### The biaxial strain in the (0001) plane at which TiAs (NiAs type) reaches a given maximum zone-centre phonon frequency without LO shift

This part of the data set asks at which biaxial strain in the (0001) plane the maximum zone-centre phonon frequency without LO shift of TiAs (NiAs type) reaches 273.30 cm⁻¹, within 0.70 cm⁻¹. The answer comes from calculations with PBEsol in GPAW. The data set contains runs for -0.8, 0, +0.8 and +1.6 %, and for no other settings.

The first run, at 0 %, gives 283.39 cm⁻¹.

The result lies above the target. To learn which way to go, a second run is made at -0.8 %, giving 288.57 cm⁻¹.

The last two runs define a straight line that meets the target at about +1.56 %. The nearest setting available is +1.6 %, where the calculation gives 273.64 cm⁻¹.

Since this falls within the tolerance, the search is complete.